The question is at which biaxial strain in the (0001) plane the density of Ca4Li2ZnCd (R-3m) reaches 2.61 g/cm³, within 0.01 g/cm³. This can be answered with calculations using PBEsol in VASP 6.6.1. Of all the settings one might want, only -3, -1.5, 0, +1.5 and +3 % can actually be computed.

At 0 % the result is 2.72 g/cm³. Here it helps to recall that stretching a crystal usually lowers its density. The value is currently too high, so the next run uses +3 % and gives 2.61 g/cm³. That falls within the tolerance around the target, which ends the search.